A lattice parameter a of 4.27 Å, within 0.03 Å, is sought among 10 crystals of space group P4/nmm, calculating the candidates one by one with PBE+D3(BJ) in CP2K.

The candidates and their known mean atomic mass are these:

| candidate | mean atomic mass (u) |
|---|---|
| BaBrF | 79 |
| InAs | 95 |
| NaZnAs | 54 |
| InSb | 118 |
| InBi | 162 |
| BaO | 77 |
| LaCuSeO | 74 |
| SrBrF | 62 |
| InP | 73 |
| LaBiSe2O | 104 |

Among crystals of space group P4/nmm, a higher mean atomic mass has mostly come with a larger lattice parameter a in earlier results, which guides the selection.

1. The calculation for InAs, taken first, yields 4.61 Å.
2. Too high. Moving to a lower mean atomic mass, the next candidate is SrBrF (62 u), which gives 4.25 Å.

The result meets the target of 4.27 Å within the tolerance, so this is the crystal sought.